### A wanted effective electron mass among crystals that contain calcium: search notes

Aim: find which of 12 crystals that contain calcium reaches an effective electron mass of 0.49 mₑ, give or take 0.03 mₑ. Method PBEsol, program VASP, one crystal at a time. For each candidate the minimum direct gap is already known from earlier calculations, as follows.

| candidate | minimum direct gap (eV) |
|---|---|
| Ca2MgSe3 (Cc) | 2.922 |
| Ca4Sb2O (I4/mmm) | 1.085 |
| Sr3CaO4 (Pm-3m) | 3.174 |
| Ca2ZrHfO6 (I4/m) | 3.907 |
| Ca2WTeO8 (I-4) | 2.808 |
| CaZr2PbO6 (Cmmm) | 2.957 |
| Ca3ZnO4 (Pmm2) | 2.148 |
| Ca2AlAgTe4 (I-42m) | 1.725 |
| CaScPbBiO6 (F-43m) | 2.219 |
| SrCaZrSnO6 (P4mm) | 3.167 |
| CaLaScO4 (I4mm) | 2.350 |
| CaC2 (P-1) | 2.344 |

Earlier results for crystals that contain calcium show that those with a larger minimum direct gap mostly have a larger effective electron mass. I use this to choose the next candidate.

1. For Ca3ZnO4, the first candidate, the effective electron mass is 0.36 mₑ.
2. Too low. I switch to a larger minimum direct gap, choosing CaLaScO4 at 2.350 eV: 0.69 mₑ.
3. Drawing a straight line through the last two points, I expect the target near a minimum direct gap of 2.228 eV. I take CaScPbBiO6 (2.219 eV) and get 0.48 mₑ.

This is the crystal I was looking for, and the search ends after three runs.